**Finding the strain along [1-100] under uniaxial stress that gives Ga2SeS (P6_3mc) the wanted transverse strain**

Goal: find the strain along [1-100] under uniaxial stress at which Ga2SeS (P6_3mc) has a transverse strain of -0.36 %, give or take 0.04 %. Method: PBE+D3 in SIESTA. For this check, the available settings are -2, -1, +1 and +2 %, so the answer has to come from one of those.

Starting at -2 % gives 0.44 %. The value so far is too high. Since a crystal that is stretched in one direction usually shrinks across it, the next run goes to -1 %, which gives 0.23 %. The last two runs, joined by a straight line, hit the target at roughly +1.8 %. +2 % is the nearest setting I can use, and it gives -0.45 %. With the target bracketed by -1 % and +2 %, +1 % is the next setting to try, and it gives -0.25 %. Neither +1 % nor +2 % gets within the tolerance, although the target of -0.36 % lies between their results and the two settings are neighbours. Closest result: -0.45 %, from +2 %. By linear interpolation the target corresponds to about +1.5 %.